The question here is which of 8 crystals that contain carbon has a density of 13.43 g/cm³, within 0.04 g/cm³. The density is calculated with PBEsol in the unnamed code, for one candidate at a time. The table below lists the mean atomic mass, already known, for each of the candidates.

| candidate | structure | mean atomic mass (u) |
|---|---|---|
| NbSi4C5 | Imm2 | 26.5 |
| Nb4V2C3N3 | P3m1 | 46.0 |
| TiNbCN | C2/m | 41.7 |
| V2GaC | R-3m | 45.9 |
| Nb2SiC | P-6m2 | 56.5 |
| ZrTa6C7 | Immm | 90.1 |
| AlFe3C | Pm-3m | 41.3 |
| Zr2Nb3SiCN3 | Cm | 54.3 |

Among crystals that contain carbon, a higher mean atomic mass has mostly gone together with a higher density in earlier results. The search makes use of this tendency.

We begin with Nb2SiC, for which the calculation gives 6.89 g/cm³. Since the result falls short of the target, we turn to a higher mean atomic mass and take ZrTa6C7, with 90.1 u, which gives 13.41 g/cm³. This is the crystal that was sought, and the search ends here.